For PdSi (Pnma) I looked for the share of Si replaced by Ge that gives a density of 8.536 g/cm³, accepting a deviation of up to 0.080 g/cm³. The calculations were done with PET-MAD-S 1.6 in UPET. For this check, calculations are possible at 0, 25, 50, 75 and 100 % only, and I cannot add intermediate settings.

A first calculation at 25 % yields 8.000 g/cm³. That is too low, and one run does not tell me which direction to go, so I tried 50 % next. It gives 8.400 g/cm³. Closer, but still short of the target. Going further, to 75 %, gives 8.787 g/cm³. The search ends without a match. Between the neighbouring settings 50 % and 75 % the result crosses 8.536 g/cm³, but neither run is within tolerance. I record 50 % as the closest, with 8.400 g/cm³, and estimate by straight-line interpolation that 8.536 g/cm³ would be reached at about 59 %.